# Locating a chosen density among crystals that contain hafnium

This section searches 12 crystals that contain hafnium for a crystal with a density of 5.46 g/cm³, to within 0.09 g/cm³. Each candidate in turn is calculated in GPAW with PBE+D3(BJ). The following table gives the mean atomic mass, known already, for all candidates.

```
candidate          mean atomic mass (u)
ZrHfTe2Se2 (Pm)                  113.81
ZrHf4S10 (C2/m)                   75.05
ZrHfTaSe6 (Cm)                   102.72
HfVSnTe6 (P3m1)                  123.75
ZrHf2S6 (P-3m1)                   71.17
HfGeTe4 (Cmc2_1)                 126.92
HfTiTe2Se2 (Pm)                  106.58
HfTiSe2S2 (P3m1)                  74.74
ZrHf3S8 (P-3m1)                   73.60
Hf3Te2Se4 (P-3m1)                122.95
HfWTeS3 (P3m1)                    97.69
ZrHfBr7Cl (P1)                    86.45
```

In the search that follows, one guide is the trend seen earlier for crystals that contain hafnium: where the mean atomic mass is higher, the density is mostly higher as well.

The first candidate is HfTiSe2S2, whose density comes out at 5.86 g/cm³.

Being too high, the value points to a lower mean atomic mass. Accordingly, ZrHf2S6 (71.17 u) is calculated next, giving 5.46 g/cm³.

Since this falls within the tolerance, the search is complete and this crystal is the answer.